**Which thickness of a film with (100) faces puts the mean nearest-neighbour distance of NaAg2SbS4 (I-42m) where I want it**

Question for this entry: at which thickness of a film with (100) faces does the mean nearest-neighbour distance of NaAg2SbS4 (I-42m) come to 2.4199 Å (within 0.0010 Å)? I answer it with PET-OMAD-S runs in UPET. For this, I am restricted to runs at 6.1, 9.1, 12.1 and 15.2 Å.

The first run, at 12.1 Å, gives 2.4270 Å.

That is too high, and one run does not tell me which way to go, so I made a second run at 9.1 Å. It gives 2.4204 Å.

Good enough: the result is within tolerance, and I made two runs in total.